This search covers 12 crystals of two elements. The goal is a transverse speed of sound of 6.5 km/s, within 0.1 km/s. Each candidate is calculated in turn with r2SCAN+rVV10 in the unnamed code. Earlier calculations give the mean nearest-neighbour distance for every candidate. They are listed here.

| candidate | structure | mean nearest-neighbour distance (Å) |
|---|---|---|
| Mg3Al | Cu3Au type | 3.0767 |
| HfIr3 | Cu3Au type | 2.7787 |
| Al2O3 | R-3c | 1.8536 |
| FeCo3 | Cu3Au type | 2.4922 |
| NbCo2 | cubic Laves | 2.4888 |
| FeCo | CsCl type | 2.4494 |
| TiC | rock salt | 2.1604 |
| HgSe | zinc blende | 2.6611 |
| FeIr3 | Cu3Au type | 2.6861 |
| SiGe | Imm2 | 2.3715 |
| SrO2 | I4/mmm | 1.8478 |
| CrB2 | P6_3/mmc | 1.8517 |

The choice of candidate relies on earlier results for crystals of two elements. In those results, the transverse speed of sound is mostly lower where the mean nearest-neighbour distance is larger.

For Mg3Al, the first candidate, the transverse speed of sound is 3.7 km/s.

The last result is too low. A smaller mean nearest-neighbour distance should help, so FeCo (2.4494 Å) is calculated. It gives 3.7 km/s.

The value falls short of the target. The search moves to a smaller mean nearest-neighbour distance. CrB2 has 1.8517 Å and gives 7.0 km/s.

From a straight line through the last two results, the mean nearest-neighbour distance should be about 1.9423 Å. Al2O3, with 1.8536 Å, is the nearest one left. It gives 6.5 km/s.

This crystal meets the target. No further candidates were checked.